Screening crystals of space group C222 that contain carbon for a target formation energy

The task is to find, among 11 crystals of space group C222 that contain carbon, a crystal whose formation energy is 0.46 eV/atom, with a tolerance of 0.07 eV/atom. Each candidate is calculated in turn using PBEsol in VASP 6.6.1. For each candidate, the volume per atom is already known from previous calculations. These values are collected below.

| candidate | volume per atom (Å³) |
|---|---|
| Ti8C3N | 12.858 |
| TiC2O6 | 11.366 |
| Sn2CO6 | 16.391 |
| Si8Sn3C | 20.788 |
| Si10SnC | 18.843 |
| Ti8CN3 | 12.515 |
| SnC2O6 | 12.043 |
| Sn2Se6C | 32.971 |
| Si11C | 14.033 |
| Sn2Te6C | 41.911 |
| Ta4W4SiCN4 | 12.349 |

Earlier results for crystals of space group C222 that contain carbon show that those with a larger volume per atom mostly have a higher formation energy. This guides the choice of the next candidate.

For the first candidate, Ta4W4SiCN4, the formation energy comes out at -0.22 eV/atom. The result is below the target. We therefore move to a larger volume per atom and take Si8Sn3C (20.788 Å³), which gives 0.22 eV/atom. Since the value falls short of the target, the next candidate should have a larger volume per atom. This is Sn2Se6C, at 32.971 Å³, which yields 0.30 eV/atom. That is too low, so the next candidate is a crystal with a larger volume per atom: Sn2Te6C, whose volume per atom is 41.911 Å³. It gives 0.51 eV/atom. This is the crystal that was sought, so the search stops after four runs.